Among 10 crystals of space group P-3m1, one with a formation energy of -0.698 eV/atom (tolerance 0.050 eV/atom) is sought. Each candidate is calculated separately, r2SCAN+D3(BJ) in VASP 6.6.1.

Each candidate's volume per atom is already known from earlier calculations, as listed below.

```
candidate  volume per atom (Å³)
Bi4Sb2Se3                 30.07
Bi4P2Se3                  26.97
Bi4As2Se3                 27.93
TiNbS4                    19.07
TaMoS4                    18.67
In2Se2S                   24.84
Sc2CdSnO6                 12.85
Mg3P2                     18.94
TiSnSe4                   24.21
Mg2CdBi2                  28.27
```

Earlier results for crystals of space group P-3m1 show that those with a larger volume per atom mostly have a higher formation energy. This guides the choice of the next candidate.

Run 1, Sc2CdSnO6: -2.581 eV/atom. The result is too low. Moving to a larger volume per atom, Bi4P2Se3 at 26.97 Å³ gives -0.190 eV/atom. From the last two results on a straight line, the target lies at about 23.97 Å³ in volume per atom. The run on TiSnSe4 (24.21 Å³) gives -0.842 eV/atom. A straight line through the last two results puts the target at a volume per atom of about 24.82 Å³. Nearest remaining: In2Se2S (24.84 Å³), which gives -0.688 eV/atom. This crystal meets the target within the tolerance. The search stops here.